The question is at which biaxial strain in the (001) plane the volume per atom of W (bcc) reaches 15.1 Å³, within 0.1 Å³. I answered it with calculations using PBEsol in the unnamed code. Settings other than -3, -2, -1 and 0 % could not be run, so only those values are covered.

I began at 0 % and got 15.7 Å³.

So far the result is too high, and stretching a crystal usually gives it more volume. That points to -1 %, and running it gave 15.5 Å³.

A straight line through the last two runs reaches the target at about -3.0 %. The nearest available setting is -3 %, which gives 15.1 Å³.

That is within tolerance of the target, so the search stops here.